To pin down the biaxial strain in the (111) plane at which HfPtSi (half-Heusler) had a Young's modulus of 192 GPa, within 1 GPa, a series of PBEsol runs was made in Quantum ESPRESSO 7.5. Only a fixed set of settings was available for the simulations: -1.5, -0.75, 0, +0.75 and +1.5 %.

The search began at 0 %, which gave 186 GPa. Since the result fell short and a single run said nothing about the direction, +1.5 % was tried next. It gave 178 GPa.

The change was in the wrong direction, so −0.75 % was tried next and gave 189 GPa. A linear estimate from the last two runs put the target near −1.36 %, so the run was made at −1.5 %, the closest setting available. It gave 192 GPa. The value was within the tolerance of the target, which ended the search after four runs.